# Selecting a crystal with a target electronic permittivity from crystals that contain titanium

This section seeks, among 14 crystals that contain titanium, a crystal whose electronic permittivity equals 5.803 to within 0.200, with each candidate calculated in turn using PBE as implemented in Quantum ESPRESSO. The crystal structures used in these calculations had previously been relaxed with PBEsol.

Earlier calculations have already provided the minimum direct gap for every candidate, and these values are collected below.

```
candidate                  minimum direct gap (eV)
TiO2 (I4_1/amd)                               2.48
BaTiO3 (cubic perovskite)                     1.98
CaTiO3 (Amm2)                                 2.86
TiSiO4 (F-43m)                                4.37
SrTiO3 (I4/mcm)                               2.03
SrTiO3 (Amm2)                                 2.34
Mg4TiSiO8 (F-43m)                             4.70
CaTiO3 (cubic perovskite)                     2.43
K2TiCl6 (Fm-3m)                               2.12
PbTiO3 (Amm2)                                 2.32
TiPtSi (half-Heusler)                         1.76
Na2TiCl6 (Fm-3m)                              1.99
SrTiO3 (P4mm)                                 2.34
BaTiO3 (Amm2)                                 2.55
```

For crystals that contain titanium, earlier results indicate that a larger minimum direct gap mostly comes with a lower electronic permittivity. This relation is used to direct the search.

Starting with TiPtSi, the calculation gives an electronic permittivity of 17.905. Since this is too high, a crystal with a larger minimum direct gap is taken next: Mg4TiSiO8, with a minimum direct gap of 4.70 eV, which gives 3.449. From a straight line through the last two results, the target should correspond to a minimum direct gap of roughly 4.22 eV, and the nearest remaining candidate, TiSiO4 with 4.37 eV, gives 2.582. With TiSiO4, the result moves away from the target rather than towards it, indicating that the minimum direct gap is not the whole story. The search continues with the remaining candidates. Because the value is below the target, CaTiO3 (Amm2) is tried next, since its minimum direct gap of 2.86 eV is smaller. It returns 5.644. With this result, the crystal in question is identified as the one that was sought, after four runs in total.